For ScNi (CsCl type), I searched for the share of Sc replaced by Al that gives a Grüneisen parameter of 1.86, within 0.02. The runs used PET-OMAD-S in UPET. At the moment the only settings I can compute are 0, 33.3, 66.7 and 100 %.

Starting at 100 %, I got 2.10. My first run sat at the very end of the available settings. Its value came out too high. So the search can only move in one direction. I ran 66.7 % next. The result is 1.94.

The direction was right, the distance too short. The next run, at 33.3 %, gives 1.87. This is close enough to 1.86. The search ends after three runs.